The task: find the pressure at which LiNbO3 (R-3c) has a mean nearest-neighbour distance of 1.8685 Å, give or take 0.0050 Å. Each trial is a PBEsol calculation run in VASP 6.6.1. Keep in mind that results can be obtained for 0, 4, 8, 12 and 16 GPa only, so those are the settings we can check.

At 0 GPa, the first calculation gives 1.9723 Å. The value so far is too high. Since pressure usually brings the atoms closer together, the next setting should be 8 GPa. It gives 1.9131 Å. The direction was right, so we continue further, to 12 GPa. The result is 1.8899 Å. A straight line through the last two runs reaches the target at about 15.7 GPa. The nearest available setting is 16 GPa, and it gives 1.8695 Å. That is close enough. The setting 16 GPa gives 1.8695 Å, and the target of 1.8685 Å is met after four runs.